The question addressed here is which of 10 crystals of three elements has a degree of spin polarisation near the Fermi level of 30 %, within 4 %. The degree of spin polarisation near the Fermi level is calculated for one candidate at a time with PBE+rVV10L in VASP. Structural relaxation preceded these calculations and was performed with PBEsol. The candidates and their known values of the mean atomic mass are presented in the following table.

| candidate | structure | mean atomic mass (u) |
|---|---|---|
| SrRuO3 | Imma | 47.34 |
| BaRuO3 | cubic perovskite | 57.28 |
| Ta2CoRu | P4/mmm | 130.48 |
| SrRuS3 | Imma | 56.97 |
| BaCoO3 | P6_3/mmc | 48.85 |
| MnCo6Pt | P4/mmm | 75.45 |
| CaRuO3 | cubic perovskite | 37.83 |
| NbVO4 | Cmmm | 34.64 |
| TiVO4 | Cmmm | 27.13 |
| LaFeO3 | cubic perovskite | 48.55 |

Among crystals of three elements, previous calculations indicate that a higher mean atomic mass generally accompanies a lower degree of spin polarisation near the Fermi level. The search is directed accordingly.

Starting with MnCo6Pt, the calculated degree of spin polarisation near the Fermi level amounts to 22 %.

As the result is too low, BaRuO3 is chosen next, its mean atomic mass of 57.28 u being lower. It produces 1 %.

For BaRuO3, the result moved away from the target in spite of the rule of thumb. Evidently the mean atomic mass is not all that matters, and further candidates are considered. Since the value falls short of the target, the search turns to a crystal with a lower mean atomic mass, namely NbVO4 (34.64 u). The result is 82 %.

According to a straight line through the two most recent results, the target corresponds to a mean atomic mass of about 49.17 u. The candidate closest to this value is BaCoO3, with 48.85 u, and it produces 95 %.

The calculation for BaCoO3 departs from the target rather than approaching it. This indicates that other factors besides the mean atomic mass play a part. The search goes on. As the result is too high, SrRuS3 is chosen next, its mean atomic mass of 56.97 u being higher. It produces 33 %.

With this value the search is complete, as this crystal meets the requirement.